At which strain along [100] under uniaxial stress does the volume per atom of ScBiO3 (Pnma) come to 13.421 Å³, within 0.010 Å³? I answered this with calculations using SevenNet-l3i5 in SevenNet. Only -3, -1.5, 0, +1.5 and +3 % can be used as settings.

Starting at -1.5 %, I obtain 13.282 Å³.

I found the value to be too low. As stretching a crystal usually gives it more volume, the next setting to try was 0 %, and it gave 13.351 Å³.

A straight line through the last two runs reaches the target at about +1.5 %. The nearest available setting is +1.5 %, which gives 13.424 Å³.

This run, at +1.5 % with 13.424 Å³, satisfies the target, and I stopped the search after three runs.